Using optB88-vdW in VASP 6.6.1, we calculate the band gap of 14 crystals that contain niobium in sequence until one reaches 0.79 eV within 0.10 eV. The structures used here were obtained from an earlier relaxation with LDA. Known values of mean atomic mass for the candidates are as follows.

```
candidate           mean atomic mass (u)
Li2TaNbO6 (R-3)                     38.4
NbN (WC type)                       53.5
Sr2TiNbO6 (P4/mmm)                  41.2
ScNbSiGeO8 (I-4m2)                  30.5
LiNbCrO4 (Imma)                     30.8
LaNbSiGeO8 (I-4m2)                  38.4
Ba2ScNbO6 (P4/mmm)                  50.9
LuNbSiGeO8 (I-4m2)                  41.4
Nb3Ge2Sn2C3 (R3m)                   69.7
NbAlSiGeO8 (I-4m2)                  29.0
NbMo (I4_1/amd)                     94.4
YNbSiGeO8 (I-4m2)                   34.2
LiNbMnO4 (Imma)                     31.3
NbP (I4_1md)                        61.9
```

The choice of the next candidate follows a trend seen in earlier results for crystals that contain niobium: a higher mean atomic mass mostly accompanies a smaller band gap.

The first candidate is Nb3Ge2Sn2C3, with a band gap of 0.00 eV. Too low: the next candidate needs a lower mean atomic mass. NbN, at 53.5 u, yields 0.00 eV. The value is too low. Next comes LuNbSiGeO8, with a lower mean atomic mass of 41.4 u, giving 3.11 eV. From a straight line through the latest two points, the target corresponds to a mean atomic mass of about 50.4 u. We calculate Ba2ScNbO6 (50.9 u), the closest match, and obtain 0.51 eV. Outcome of the search: no match. The guiding rule and the data so far call for a mean atomic mass between 41.4 u and 50.9 u. No untried candidate lies in this window. Across four runs, the closest value, 0.51 eV, was obtained for Ba2ScNbO6.